The thickness of a film with (10-10) faces is varied until the calculated ionisation energy of CdTe (wurtzite) comes within 0.004 eV of 5.661 eV. All runs use HSE06@PBE in GPAW. The structures used here had been relaxed previously with a separate method, PBEsol. Runs are restricted to the settings 4, 7.9, 11.9 and 15.9 Å.

Starting at 7.9 Å, the calculation gives 5.685 eV. The value lies above the target. To establish the direction, a second run is made at 15.9 Å, with the result 5.649 eV. The results at 7.9 Å and 15.9 Å bracket the target. The intermediate setting 11.9 Å gives 5.661 eV. This satisfies the tolerance. In total the search comprised three runs.